Band gap of AlInAsP (R3m) as a function of thickness of a film with (11-20) faces

We look for the thickness of a film with (11-20) faces at which AlInAsP (R3m) has a band gap of 0.84 eV. A deviation of up to 0.05 eV is accepted. Each run is a PBEsol calculation with the unnamed plane-wave code. Runs can be done at 4.1, 8.1, 12.2 and 16.3 Å and nowhere else. Any answer has to come from one of these settings.

We start at 12.2 Å. The result is 0.99 eV. The result lies above the target. A second run at 8.1 Å should show the direction. It gives 1.26 eV.

Wrong direction. A run at 16.3 Å, on the other side, gives 0.86 eV. This value is close enough to the target of 0.84 eV. The search took three runs.